The search described below seeks the biaxial strain in the (001) plane at which Si2GeSn (Cm) has a density of 4.196 g/cm³, within 0.005 g/cm³, with every run done with GFN1-xTB in tblite 0.8.0. Runs are available at -1, -0.5, 0, +0.5 and +1 % and at no other settings, which means the setting in question can only be one of these.

At 0 %, the first value obtained is 4.168 g/cm³.
It is known that stretching a crystal usually lowers its density. With the current value too low, this pointed the search toward −0.5 %, and the run there gave 4.195 g/cm³.
Since the value is within the tolerance, the search ends at this run, having used two runs in total.